## Selecting among crystals that contain tin by elastic constant C11

Calculations with PW91 in SIESTA are used to find, among 11 crystals that contain tin, one whose elastic constant C11 is 142.24 GPa within 6.00 GPa. Candidates are taken one at a time. The following table lists the volume per atom of the candidates, drawn from calculations carried out earlier.

| candidate | structure | volume per atom (Å³) |
|---|---|---|
| Si2SnC3 | P3m1 | 12.59 |
| SiSn | P3m1 | 28.30 |
| MgSnN2 | P3m1 | 14.84 |
| SnO | rock salt | 16.99 |
| Ba2SnPbO6 | P4/mmm | 15.88 |
| Ge2SnC | P-6m2 | 20.58 |
| SnSe | rock salt | 28.47 |
| SnPbO3 | cubic perovskite | 14.33 |
| MgSnN2 | R3m | 14.84 |
| Sr2NbSnO6 | P4/mmm | 14.16 |
| GeSn | zinc blende | 30.51 |

Among crystals that contain tin, a larger volume per atom has mostly gone with a lower elastic constant C11 in earlier results, and the choice of candidates is guided by this. The search starts with Sr2NbSnO6, which gives 253.84 GPa. This is too high, so the next candidate has a larger volume per atom: Ge2SnC, with 20.58 Å³. It gives 144.39 GPa. Being within the tolerance, this crystal satisfies the search, and no further candidates are examined.